Which of these 10 crystals of three elements has a minimum direct gap of 1.5 eV? We accept anything within 0.2 eV and check candidates one by one with LDA calculations in GPAW. One thing to keep in mind is that the structures were relaxed with PBEsol before these calculations were done. Here is the mean atomic mass of each candidate, known before the search starts.

```
candidate          mean atomic mass (u)
Ga3As2P (Pmm2)                       65
YTaO4 (P-4m2)                        56
AlGaO3 (R32)                         29
CsClO4 (P4_2/nmc)                    39
GaAuS3 (Cc)                          73
Ag5BiS4 (Cmc2_1)                     88
Mg4Ta2O9 (P-3c1)                     40
TiSi3O8 (P3)                         22
In8AsP7 (Fmm2)                       76
AlGa5P6 (Pm)                         47
```

Among crystals of three elements, earlier results show that a higher mean atomic mass mostly comes with a smaller minimum direct gap. This guides which candidate we try next.

We start with Mg4Ta2O9, and its minimum direct gap comes out as 4.2 eV. The result exceeds the target, so a higher mean atomic mass is needed. GaAuS3 has 73 u and gives 0.4 eV. A straight line through the two latest results crosses the target at a mean atomic mass of about 63 u. So we pick Ga3As2P, with 65 u, and get 0.7 eV. A straight line through the last two results puts the target at a mean atomic mass of about 44 u. Of the crystals left, AlGa5P6 comes closest with 47 u, and it gives 1.5 eV. So this crystal is the one we wanted, and we are done.